# Solution: picking one of the crystals with the rock-salt structure with a set mean nearest-neighbour distance

Sought is a crystal among 11 crystals with the rock-salt structure whose mean nearest-neighbour distance lies within 0.040 Å of 2.701 Å. Calculations use HSE06 in VASP 6.6.1, one candidate after another. The mean atomic mass of each candidate is already known:

| candidate | mean atomic mass (u) |
|---|---|
| BeO | 13 |
| ScSe | 62 |
| BaO | 77 |
| YN | 51 |
| GaAs | 72 |
| SnSe | 99 |
| CaO | 28 |
| YTe | 108 |
| ZrN | 53 |
| ZnS | 49 |
| MgO | 20 |

Guide for the choice: in earlier results for crystals with the rock-salt structure, the mean nearest-neighbour distance is mostly larger where the mean atomic mass is higher. Starting with ZrN, the result is 2.281 Å. Below the target: a higher mean atomic mass is needed, and BaO, at 77 u, gives 2.765 Å. From the last two results, a linear estimate points to a mean atomic mass of about 74 u. Of the remaining crystals, GaAs, at 72 u, is nearest. It gives 2.664 Å. Here the crystal meets the target of 2.701 Å, and no further candidates need checking.